The question here is at which biaxial strain in the (11-20) plane the mean nearest-neighbour distance of Mg4Zn3O7 (R3m) comes to 2.035 Å, to within 0.006 Å. Calculations with r2SCAN in VASP 6.6.1 are used to find it. The settings open to us are limited to -4.5, -3, -1.5 and 0 %, so only these can be considered.

We start with 0 % and obtain 2.108 Å.
We know that stretching a crystal usually moves its atoms apart. With the current value too high, this points to -1.5 % as the next setting, and the run there gives 2.077 Å.
A linear estimate from the last two runs points to about -3.5 %. The nearest setting we can use is -3 %, and it gives 2.047 Å.
The last step went the right way but not far enough, so we go further, to -4.5 %. This gives 2.016 Å.
At this point the search stops. The results for -4.5 % and -3 %, two adjacent settings, enclose the target of 2.035 Å, but neither is within the tolerance, and no setting lies between them. Of the two, -3 % comes closest with 2.047 Å. Interpolating linearly, one would expect the target near -3.6 %.

To close, the runs are set out below in the sequence in which they were done.

```
strain (%)  mean nearest-neighbour distance (Å)
0                                         2.108
-1.5                                      2.077
-3                                        2.047
-4.5                                      2.016
```